For ZnO (zinc blende), we look for the thickness of a film with (110) faces that brings the electron affinity to 4.708 eV, within 0.020 eV. The runs are done with PBE in VASP 6.6.1. Runs can only be done at 4.9, 6.5, 8.2 and 9.8 Å. Nothing in between is available.

Starting at 6.5 Å, the calculation returns 4.614 eV.

The first value lies below the target. Which way to move is not yet known, so a second run follows at 8.2 Å, with 4.701 eV. This lies within the tolerance, and the search ends.